For ZrHfS4 (P-3m1), which biaxial strain in the (0001) plane brings the density to 5.22 g/cm³, within 0.01 g/cm³? We calculate it with PBE+D3(BJ), using GPAW. The settings we can actually compute are -1.6, -0.8, 0, +0.8 and +1.6 %, and no others.

Run one, at +0.8 %: 5.02 g/cm³. The current value is too low, and stretching a crystal usually lowers its density. So the next run uses -0.8 %. The result is 5.15 g/cm³.

A straight line through the last two runs reaches the target at about -1.66 %. The nearest available setting is -1.6 %, and it gives 5.22 g/cm³. That lands within the tolerance around the target 5.22 g/cm³, and we stop.